# Finding the right thickness of a hydrogen-capped film with (11-20) faces for a chosen band gap in SiGe (P-3m1)

The question is simple: for which thickness of a hydrogen-capped film with (11-20) faces does the band gap of SiGe (P-3m1) come to 1.82 eV, within a margin of 0.05 eV? Calculations with LDA in VASP 6.6.1 supply the answer. The crystal structures had already been relaxed with PBE before these calculations were made. The choice is limited, as the calculations can be carried out only at 5.9, 7.9, 9.9 and 11.9 Å.

A first calculation at 9.9 Å comes out at 1.01 eV. Too low, then. Since one result says nothing about the direction of change, a further run follows at 11.9 Å, producing 0.82 eV.

The last change made matters worse, so we switch to the other side and run at 7.9 Å. The result is 1.30 eV. The last step went the right way but not far enough, so the next run is at 5.9 Å, further on. It gives 1.82 eV. That lies within the tolerance, and no further runs are needed.